The question here is at which biaxial strain in the (010) plane the in-plane stress of V2SeS (Pmmn) reaches −2.499 GPa, within 0.400 GPa. We answer it with PET-OMAD-S calculations in UPET. The available settings are limited to -1.6, -0.8, +0.8 and +1.6 %.

Starting at −0.8 %, the result is −1.726 GPa.

Our current value is too high, and more stretching needs more tensile stress. The search therefore moves to −1.6 %, which gives −3.542 GPa. Neither −1.6 % nor −0.8 %, which are neighbours among the settings, gives a result within the tolerance, although the target of −2.499 GPa lies between their results. The closest is −0.8 %, with −1.726 GPa. A straight line between the two points reaches the target at about −1.14 %.